This section determines the share of Si replaced by Al at which the lattice parameter b of Si5Sn (Imm2) reaches 12.0024 Å, within 0.0200 Å. The question is answered by calculations with PET-OMat-S in UPET. The set of permitted settings comprises 0, 4, 10 and 20 % and nothing beyond these.

A first calculation is carried out at 20 % and returns 12.2846 Å. A result above the target at the outermost setting leaves only one direction open for the search. The calculation proceeds to 10 %, which gives 12.0967 Å.

A straight line through the last two runs reaches the target at about 5.0 %. The nearest available setting is 4 %, which gives 12.0144 Å. The value falls within the accepted tolerance, which brings the search to an end after three runs.